Which of 11 crystals of space group P3m1 has an effective electron mass of 0.206 mₑ, to within 0.020 mₑ? The effective electron mass is calculated with PBE in SIESTA, one candidate at a time. We begin with the minimum direct gap of each candidate, known from previous calculations and set out below.

| candidate | minimum direct gap (eV) |
|---|---|
| SiGe3O8 | 2.581 |
| K2CuBr2Cl | 1.453 |
| Mg2Cd2HgTe5 | 0.636 |
| ScGa2InO6 | 1.690 |
| La5LuO9 | 3.848 |
| MgZn5Pb2Te8 | 1.293 |
| MgBe3O4 | 4.561 |
| MgZn5O6 | 1.147 |
| Y5GaN6 | 0.888 |
| Al3Ga2BP6 | 0.644 |
| MgZn5Sn2Te8 | 1.151 |

Among crystals of space group P3m1, a larger minimum direct gap has mostly gone with a larger effective electron mass in earlier results, and this guides which candidate to try. The search opens with K2CuBr2Cl, which gives 0.366 mₑ. Too high, so a smaller minimum direct gap is wanted. We take MgZn5O6 (1.147 eV), which yields 0.193 mₑ. With this result we have found the crystal sought, and the search ends.